At which strain along [0001] under uniaxial stress does the phonon-limited electron mobility at 300 K across the stress of NaInO2 (R-3m) come to 224.25 cm²/(V s), within 1.00 cm²/(V s)? We settle this by calculations with PBEsol in Quantum ESPRESSO. Mobilities combine HSE06 bands (VASP) with GGA electron–phonon couplings (Quantum ESPRESSO). Calculations are available only at the following settings: -2.25, -1.5, -0.75 and 0 %.

Starting at 0 %, the result is 206.75 cm²/(V s). The opening run was placed at the edge of the range of settings. Its result fell short of the target, which leaves only the settings on one side to explore. Moving to -0.75 % gives 215.49 cm²/(V s).

Drawing a straight line through the two most recent results, the target lies at roughly -1.50 %. At the nearest setting, -1.5 %, the result is 224.42 cm²/(V s). The result lies within the tolerance of the target value, so no further runs are needed.